Our task is to find the biaxial strain in the (10-10) plane that brings the mean nearest-neighbour distance of Sc (hcp) to 3.248 Å, within 0.002 Å. Each trial is a calculation with r2SCAN, run in VASP 6.6.1. The available settings are limited to 0, +0.75, +1.5 and +2.25 %. Other settings cannot be computed.

Our first run is at 0 %. It yields 3.233 Å. Here the result is too low. Since stretching a crystal usually moves its atoms apart, we can tell where to look rather than guess. The next run uses +1.5 %, and it yields 3.264 Å. A straight line through the last two runs reaches the target at about +0.73 %. The nearest available setting is +0.75 %, which gives 3.248 Å. This meets the target of 3.248 Å within the tolerance. The search took three runs.